The question here is at which strain along [100] under uniaxial stress the mean nearest-neighbour distance of ScNbO4 (Cmmm) reaches 1.972 Å, within 0.001 Å. We answer it with LDA calculations in SIESTA 5.4.2. Only a fixed set of settings is available for runs, namely -1.6, -0.8, 0, +0.8 and +1.6 %.

Our first run is at 0 %, with a result of 1.982 Å. So far the result is too high. The physics helps here: stretching a crystal usually moves its atoms apart. Following that, we go to -0.8 %, which gives 1.977 Å.

Drawing a straight line through the last two results puts the target near -1.60 %. We run the closest setting, -1.6 %, and get 1.972 Å. The target of 1.972 Å is met within the tolerance, and the search ends here.

All runs mentioned so far are listed below in the order they were carried out.

```
strain (%)  mean nearest-neighbour distance (Å)
0                                         1.982
-0.8                                      1.977
-1.6                                      1.972
```